At which share of Si replaced by Ge does the band gap of SiO2 (P6_3/mmc) reach 5.22 eV, within 0.10 eV? We answer this with rSCAN calculations in VASP. Structures used here come from earlier relaxations with PBEsol. Only the settings 0, 25, 50, 75 and 100 % can be computed, and the search is restricted to them.

The first run, at 75 %, gives 3.83 eV. The result falls short of the target. To find the direction, we run at 50 % and obtain 4.74 eV. The change was in the right direction but too small. The next run, at 25 %, yields 5.22 eV. This is within the tolerance, so the search stops here.